## Crystals of space group P2/m: locating a target effective hole mass

Exercise: which of 12 crystals of space group P2/m has an effective hole mass of 0.32 mₑ, within 0.03 mₑ? The effective hole mass is calculated one candidate at a time with PBEsol in VASP.

The table lists the band gap of every candidate, taken from earlier calculations.

| candidate | band gap (eV) |
|---|---|
| Li2YSbTe2Se2 | 0.59 |
| Li4YNbN4 | 1.01 |
| Mg4ZnCdO6 | 2.41 |
| Y4Sc3InN8 | 0.33 |
| Y6ScInN8 | 0.40 |
| Li4ScNbN4 | 0.90 |
| Li2YSbTe4 | 0.82 |
| LaScO3 | 2.77 |
| Y4AlGaIn4N10 | 1.35 |
| LuSc2InN4 | 0.60 |
| YSc2Al3N6 | 0.65 |
| Li4LaNbN4 | 0.93 |

For crystals of space group P2/m, earlier results indicate that the effective hole mass is mostly larger where the band gap is larger. The choice of candidates follows this trend.

For Y4AlGaIn4N10, the first candidate, the calculation gives 0.66 mₑ. The value exceeds the target, so the choice moves to a smaller band gap. YSc2Al3N6 (0.65 eV) gives 0.30 mₑ. This crystal is the one sought, and the search ends.